# Screening crystals of space group P4/mmm for a given volume per atom

We search 11 crystals of space group P4/mmm for a volume per atom of 14.813 Å³, within 0.200 Å³, calculating one candidate at a time with PBEsol in SIESTA 5.4.2. Below, the mean atomic mass is listed for each candidate. These values are already known.

| candidate | mean atomic mass (u) |
|---|---|
| ZnNi | 62.04 |
| ZrHfPb2O6 | 78.01 |
| Ca2ZrHfO6 | 44.59 |
| Ti2TaRu3 | 96.65 |
| HfNbN2 | 74.85 |
| LaMnCu2 | 80.23 |
| BaCaNb2O6 | 45.92 |
| YInN2 | 57.94 |
| NaPb | 115.09 |
| Ba2InSbO6 | 60.72 |
| Ti2ZnNi | 54.95 |

Within crystals of space group P4/mmm, earlier results link a higher mean atomic mass to a larger volume per atom in most cases. This points the search to the next candidate.

1. The first candidate is Ti2ZnNi, with a volume per atom of 13.817 Å³.
2. Too low. The next candidate should have a higher mean atomic mass, so we take Ba2InSbO6 (60.72 u). Its result is 14.674 Å³.

That settles the search: this crystal is the one wanted.